Picking one of the crystals of three elements by its maximum zone-centre phonon frequency without LO shift

Which of 8 crystals of three elements has a maximum zone-centre phonon frequency without LO shift of 558 cm⁻¹, give or take 10 cm⁻¹? To answer this, we calculate the maximum zone-centre phonon frequency without LO shift of one candidate after another, using PBEsol in the unnamed plane-wave code.

The mean atomic mass of every candidate is known in advance and is given in the following table.

\begin{tabular}{lr}
\hline
candidate & mean atomic mass (u) \\
\hline
HfTaSi (Ima2) & 129 \\
TlCu7O4 (C2/m) & 59 \\
Ta2Al5Ag (P4/mmm) & 76 \\
MgHfO3 (R3c) & 50 \\
Ga7BAs8 (Pm) & 69 \\
LiSbSe2 (R-3m) & 72 \\
CsTaO3 (cubic perovskite) & 72 \\
BaCu3O4 (Cmmm) & 49 \\
\hline
\end{tabular}

Among crystals of three elements, earlier results show that the maximum zone-centre phonon frequency without LO shift is mostly lower when the mean atomic mass is higher, which gives us a sensible order in which to test the candidates.

The calculation for MgHfO3, our first candidate, yields 749 cm⁻¹.

The result lies above the target. Following the rule of thumb, we pick a crystal whose mean atomic mass is higher, namely LiSbSe2 (72 u), and obtain 246 cm⁻¹.

A straight line through the last two results puts the target at a mean atomic mass of about 58 u. Of the candidates left, TlCu7O4 is closest, at 59 u. It gives 691 cm⁻¹.

From the last two results, a linear estimate gives a mean atomic mass of roughly 63 u. Among the candidates left, Ga7BAs8 is nearest with 69 u. The result is 562 cm⁻¹.

This is the crystal we wanted, found after four runs.